**A wanted maximum zone-centre phonon frequency without LO shift among crystals that contain magnesium**

Here 13 crystals that contain magnesium are searched for a maximum zone-centre phonon frequency without LO shift of 672.32 cm⁻¹, within 20.00 cm⁻¹. PET-OMAD-S runs in UPET 0.3.1 take them one after another. For each candidate, earlier calculations have already given the mean nearest-neighbour distance:

```
candidate   structure  mean nearest-neighbour distance (Å)
Mg2PI            R-3m                                 2.73
MgAlAg2       Heusler                                 2.79
MgIr2O4        spinel                                 2.04
MgSn2Br6        P-31m                                 2.75
Mg4TeSe2S        Amm2                                 2.54
CsKMgSe2        P-4m2                                 2.97
BaMg2AsP         P4mm                                 2.68
MgGa2GeN4         I-4                                 1.92
MgGeO3            R-3                                 1.90
MgS          wurtzite                                 2.44
NaMgAs         P4/nmm                                 2.78
Mg3BeSeS3         R3m                                 2.33
Mg6TeSe3S2         C2                                 2.51
```

For crystals that contain magnesium, a larger mean nearest-neighbour distance has mostly come with a lower maximum zone-centre phonon frequency without LO shift in earlier results, and the choice uses this. Mg6TeSe3S2 comes first, with a maximum zone-centre phonon frequency without LO shift of 324.43 cm⁻¹. The last result is below the target, so the search moves to a smaller mean nearest-neighbour distance. MgGeO3, with 1.90 Å, gives 682.17 cm⁻¹. That matches 672.32 cm⁻¹ within the tolerance, so this is the crystal.